**Which of the crystals of four elements has the maximum zone-centre phonon frequency without LO shift I want?**

My aim was a crystal with a maximum zone-centre phonon frequency without LO shift of 591 cm⁻¹, within 20 cm⁻¹, chosen from 13 crystals of four elements. I calculated each candidate's maximum zone-centre phonon frequency without LO shift in turn with r2SCAN in the unnamed plane-wave code.

Before choosing, it helps to look at the bulk modulus of the candidates, which earlier calculations have already supplied. The table below gathers them.

```json
[
  {"candidate": "LuSc2AlO6", "structure": "R3", "bulk modulus (GPa)": 194.8},
  {"candidate": "ZnCdPbO4", "structure": "Pmma", "bulk modulus (GPa)": 138.2},
  {"candidate": "NbAlMoC", "structure": "P-6m2", "bulk modulus (GPa)": 192.9},
  {"candidate": "Zr3HfAl2C2", "structure": "P3m1", "bulk modulus (GPa)": 134.1},
  {"candidate": "Na2TaNbO6", "structure": "P4/mmm", "bulk modulus (GPa)": 206.1},
  {"candidate": "AlGaInP3", "structure": "P3m1", "bulk modulus (GPa)": 80.6},
  {"candidate": "LaTaSi2O8", "structure": "I-4m2", "bulk modulus (GPa)": 198.0},
  {"candidate": "ZrHf2TaN4", "structure": "I-4m2", "bulk modulus (GPa)": 292.8},
  {"candidate": "Nb2VCN2", "structure": "P-6m2", "bulk modulus (GPa)": 310.4},
  {"candidate": "Mg2ZnCdO4", "structure": "P3m1", "bulk modulus (GPa)": 122.7},
  {"candidate": "Cd5HgSe3S3", "structure": "P3m1", "bulk modulus (GPa)": 55.3},
  {"candidate": "AlGa2InO6", "structure": "P-3m1", "bulk modulus (GPa)": 209.9},
  {"candidate": "La2AsClF2", "structure": "P4mm", "bulk modulus (GPa)": 76.7}
]
```

Among crystals of four elements, earlier results suggest that a higher bulk modulus mostly goes with a higher maximum zone-centre phonon frequency without LO shift. That gave me a way to choose.

First up is La2AsClF2, with a maximum zone-centre phonon frequency without LO shift of 303 cm⁻¹.

Since the value is too low, I chose NbAlMoC, with a bulk modulus of 192.9 GPa, which is higher. The result is 634 cm⁻¹.

Since the value is too high, I chose ZnCdPbO4, with a bulk modulus of 138.2 GPa, which is lower. The result is 606 cm⁻¹.

So this is the crystal the search was meant to find.